Exercise: at which pressure does the lattice parameter c of AlGaIn2O6 (P-6m2) reach 11.93 Å, within 0.01 Å? We answer this with calculations using PBE in VASP 6.6.1. The allowed settings are 0, 3, 6 and 9 GPa. We cannot run a calculation at any other setting.

The first run is at 6 GPa. It gives 11.99 Å. We have a value that is too high. It is known that pressure usually shortens the lattice parameters. This points to 9 GPa as the next setting. That run gives 11.93 Å. This value is close enough to the target of 11.93 Å. The search stops here.